The target is a maximum zone-centre phonon frequency without LO shift of 2054.30 cm⁻¹, within 20.00 cm⁻¹. The candidates are 11 crystals that contain carbon. One candidate at a time is calculated with HSE06+D3 in VASP. Earlier calculations provide the volume per atom for all candidates. The table gives them.

```
candidate,volume per atom (Å³)
CO2 (Pa-3),15.250
AgCN (R3m),20.170
CuCN (R3m),18.446
CSO (R3m),22.889
CO2 (P4_2/mnm),15.157
AuCN (R3m),20.743
SeCO (R3m),25.631
Au2C2SN2O (Pm),19.182
H4CN2O (P-42_1m),8.873
CO2 (R-3c),15.177
SeC (Pnma),32.931
```

For crystals that contain carbon, the volume per atom and the maximum zone-centre phonon frequency without LO shift tend to move in opposite directions. A larger volume per atom usually means a lower maximum zone-centre phonon frequency without LO shift. The search uses this pattern.

1. Candidate one is CO2 (R-3c). The calculated value is 2468.96 cm⁻¹.
2. This is above the target. The next candidate should have a larger volume per atom. The choice is AgCN (20.170 Å³), which gives 2310.14 cm⁻¹.
3. If the last two results are joined by a straight line, the target corresponds to a volume per atom of roughly 28.213 Å³. Among those not yet calculated, SeCO (25.631 Å³) is nearest, and the result is 2067.10 cm⁻¹.

This result meets the target of 2054.30 cm⁻¹. The search ends with this crystal.